Which of 16 crystals of space group P2_1/c has a band gap of 1.8 eV, to within 0.3 eV? To answer this, candidates are calculated one after another with HSE06 in VASP 6.6.1. Structural relaxation was carried out beforehand with a different method, r2SCAN.

The mean atomic mass of each candidate is already known and is listed below.

```
candidate  mean atomic mass (u)
RhAs2                      84.3
HfS2                       80.9
HfO2                       70.2
Na2PdF4                    32.6
Bi2O3                      93.2
ScOF                       26.7
Cd2SiGeO6                  42.2
Na3LuF6                    35.8
TaFeO4                     50.1
TiGeO4                     30.7
AuP2                       86.3
RuP4                       45.0
RuSb4                     117.6
Ba2Bi2O5                   85.8
LuScAl2O6                  37.0
Na3InF6                    29.8
```

For crystals of space group P2_1/c, earlier results indicate that the band gap is mostly smaller where the mean atomic mass is higher. This trend is used to choose the next candidate.

TiGeO4 is calculated first. Its band gap is 3.1 eV.

As the result exceeds the target, the next candidate should have a higher mean atomic mass. RuP4, at 45.0 u, is chosen and yields 1.6 eV.

This result matches the target within the tolerance, so the crystal is the one being looked for. The search required two runs.